One of 11 crystals of space group I-42m is to be found whose longitudinal speed of sound is 3.580 km/s, to within 0.100 km/s. PBEsol calculations in the unnamed code treat one candidate at a time. Earlier calculations give the mean nearest-neighbour distance of each candidate:

\begin{tabular}{lr}
\hline
candidate & mean nearest-neighbour distance (Å) \\
\hline
ZnAl2SiAs4 & 2.40 \\
BeAl2SiP4 & 2.24 \\
CdAg2SiTe4 & 2.63 \\
Zn2AlAgS4 & 2.31 \\
Al2CuAgTe4 & 2.59 \\
BeAl2SiAs4 & 2.33 \\
InCd2AgSe4 & 2.61 \\
HfZnCu2S4 & 2.30 \\
In4GeSb2Se & 2.69 \\
GaCu2BS4 & 2.07 \\
ZnCu2PbS4 & 2.32 \\
\hline
\end{tabular}

The choice uses a trend from earlier results for crystals of space group I-42m: where the mean nearest-neighbour distance is larger, the longitudinal speed of sound is mostly lower.

1. For GaCu2BS4, the first candidate, the longitudinal speed of sound is 6.197 km/s.
2. The value exceeds the target, so the choice moves to a larger mean nearest-neighbour distance. ZnAl2SiAs4 (2.40 Å) gives 5.536 km/s.
3. The result is above the target. A larger mean nearest-neighbour distance is needed, so CdAg2SiTe4 (2.63 Å) comes next and gives 3.407 km/s.
4. The last two results give a linear estimate of about 2.61 Å for the mean nearest-neighbour distance. Among the rest, InCd2AgSe4 (2.61 Å) is nearest. It gives 3.567 km/s.

With this result the target 3.580 km/s is met, and this crystal is the answer.